Using UPET at the PET-MAD-S 1.6 level, we search for the pressure at which Ta2O5 (Cmmm) attains a lattice parameter c of 3.8318 Å, to within 0.0020 Å. The search is restricted to the discrete settings 0, 2.5, 5 and 7.5 GPa.

A first run is performed at 0 GPa and gives 3.8562 Å.

The present value is too high. Because pressure usually shortens the lattice parameters, the appropriate next setting is 2.5 GPa, and this yields 3.8443 Å.

From a linear estimate through the last two points, the target should lie at roughly 5.1 GPa. At 5 GPa, the closest available setting, we obtain 3.8328 Å.

The target is reproduced within the tolerance, and the search terminates at this point.